Goal: a volume per atom of 13.91 Å³, within 0.20 Å³. Candidates: 13 crystals of space group R3. Method: SevenNet-0 in SevenNet 0.13.0, one candidate per run.

Each candidate's mean atomic mass is known in advance. It is given below.

```
candidate    mean atomic mass (u)
Hf2FeNiO6                    56.8
BaSrScNbO6                   45.9
La2ScInO6                    53.4
ZrTiCd2O6                    46.0
TiFe3O6                      31.1
HfCd2SnO6                    61.8
ScAl2SbO6                    31.7
Si4GeSn3                     67.6
YMnO3                        38.4
Y3ScIn4O12                   48.1
Mg2Ge2N3Cl3                  34.2
ScAlIn2O6                    39.8
ScAl2InO6                    31.0
```

Earlier results for crystals of space group R3 show that a higher mean atomic mass mostly goes with a larger volume per atom. We use this to choose.

The first candidate is ScAl2SbO6. Its volume per atom comes out as 10.58 Å³.

Below the target. The next candidate, BaSrScNbO6, has a higher mean atomic mass of 45.9 u. It gives 14.04 Å³.

This crystal matches the target. The search ends.